Calculations with PBE+D3(BJ) in VASP determine the strain along [100] under uniaxial stress at which the transverse strain of Pt2Sn2SeS7 (Cm) comes to -0.273 %, within 0.060 %. The available settings are limited to -3, -1.5, +1.5 and +3 %.

The first run, at +3 %, gives -0.518 %.

So far the value was too low. The next setting, +1.5 %, lies on the side indicated by the fact that a crystal that is stretched in one direction usually shrinks across it. Its result was -0.277 %. This is within the tolerance. The search ends after two runs.